Aim: among 11 crystals that contain caesium, find one with an effective electron mass of 0.186 mₑ, within 0.010 mₑ. Candidates are calculated one by one with PBE in FLEUR. The structures used here were first relaxed with r2SCAN.

Band gap of each candidate, from earlier calculations:

```
candidate,structure,band gap (eV)
CsSnI2Cl,P4/mmm,0.352
CsPbI2Cl,P4/mmm,1.466
CsNaSe,half-Heusler,1.556
CsPbCl3,cubic perovskite,2.088
Cs3NaH4,Pmmm,1.682
CsI,CsCl type,3.787
CsRbH2,P4/mmm,2.152
CsPbI3,cubic perovskite,1.416
Cs2AgAuO2,C2/m,1.486
CsCdF3,cubic perovskite,3.370
CsPbICl2,P4/mmm,1.565
```

Earlier results for crystals that contain caesium show that a larger band gap mostly goes with a larger effective electron mass. This guides the choice of the next candidate.

Run 1: CsNaSe. Result 0.302 mₑ. A smaller band gap should lower the result. Candidate CsPbI3 (1.416 eV) gives 0.171 mₑ. Being below the target, this result points to a crystal with a larger band gap. CsPbI2Cl, whose band gap is 1.466 eV, gives 0.181 mₑ. The target was 0.186 mₑ, and this crystal meets it. Search stopped after three runs.